I went looking among 8 crystals of space group P-62m for one with a density of states near the Fermi level of 0.308 states/eV per atom (tolerance 0.020 states/eV per atom), running the unnamed code with PBEsol on one candidate after another. From earlier calculations, the mean nearest-neighbour distance of each candidate is already known:

```
candidate,mean nearest-neighbour distance (Å)
Ti2Si,2.5619
Ti6SiGe2,2.5783
Mo2Si,2.5219
InPd5,2.7632
Pt6SiGe2,2.4747
Ni6SiGe2,2.3272
Sc2Si,2.7838
Pd6SiGe2,2.4868
```

Earlier results for crystals of space group P-62m show that those with a larger mean nearest-neighbour distance mostly have a higher density of states near the Fermi level, so I used that to guide my choice.

First up was Sc2Si, at 1.327 states/eV per atom. Too high. Next I took Ni6SiGe2, whose mean nearest-neighbour distance is smaller (2.3272 Å), and got 0.319 states/eV per atom. That makes this the crystal I was after, matching 0.308 states/eV per atom closely enough.